Sought: one of 14 crystals that contain iron with a net spin moment per atom of 1.009 μB, within 0.050 μB. Candidates are calculated one at a time with PBE in SIESTA. The structures used here were relaxed with LDA in advance.

For each candidate, the density of states near the Fermi level from earlier calculations is:

| candidate | structure | DOS within 0.2 eV of the Fermi level (states/eV per atom) |
|---|---|---|
| FeCoC2O6 | R-3 | 0.74 |
| Fe3CoNiPd | P4mm | 0.95 |
| Mn2FeCo | Pmmm | 1.19 |
| Ba2TaFeO6 | P4/mmm | 0.25 |
| Fe2CoNi | Pmmm | 1.16 |
| Cr3Fe2 | C2/m | 0.94 |
| Fe2NiPdPt2 | Cm | 0.86 |
| Fe3CoNiPt | P3m1 | 0.78 |
| FeCoNi4Pt2 | Pmmm | 1.17 |
| HfTiFe2O6 | R3 | 0.49 |
| FeNi3 | Cu3Au type | 0.69 |
| FeCoNiPt | P4mm | 1.02 |
| La2Fe3AuSi4 | P-4m2 | 0.71 |
| Fe3NiB2 | Fmm2 | 0.67 |

Within crystals that contain iron, earlier results show density of states near the Fermi level and net spin moment per atom mostly rising together, a higher density of states near the Fermi level with a larger net spin moment per atom. This guides the search.

The first candidate is Fe3CoNiPt, with a net spin moment per atom of 1.738 μB. This is too high, so the next candidate has a lower density of states near the Fermi level: Ba2TaFeO6, with 0.25 states/eV per atom. It gives 0.393 μB. The last two results, joined by a straight line, suggest a density of states near the Fermi level of about 0.49 states/eV per atom. The nearest candidate still available is HfTiFe2O6 at 0.49 states/eV per atom. It gives 0.778 μB. Drawing a straight line through the two most recent results points to a density of states near the Fermi level of roughly 0.63 states/eV per atom. Among the candidates left, Fe3NiB2 lies closest, at 0.67 states/eV per atom, and its calculation returned 0.979 μB. This is within the tolerance, and the search stops at this crystal after four runs.